Worked example: which pressure yields the wanted band gap for WMoTe4 (Cm)

Our target is a band gap of 0.45 eV for WMoTe4 (Cm), with a tolerance of 0.01 eV. The quantity to vary is the pressure. Calculations are done with LDA in GPAW. Before these calculations, all structures had been relaxed with PBE+D3(BJ). The calculations are limited to the settings 0, 1, 2, 3 and 4 GPa.

Start with a run at 1 GPa. This gives 0.62 eV.
The value exceeds the target. We do not yet know the direction of change, so a second run is made at 0 GPa. The result is 0.69 eV.
From the last two points, a straight line predicts the target at roughly 3.4 GPa. We choose 3 GPa, which is closest. The result is 0.48 eV.
The last step went the right way, but not far enough. We continue to 4 GPa. This gives 0.41 eV.
Look at the neighbouring settings 3 GPa and 4 GPa. Their results bracket 0.45 eV. Both miss the tolerance. The best available choice is 3 GPa, at 0.48 eV. Interpolating linearly gives an estimate of about 3.4 GPa.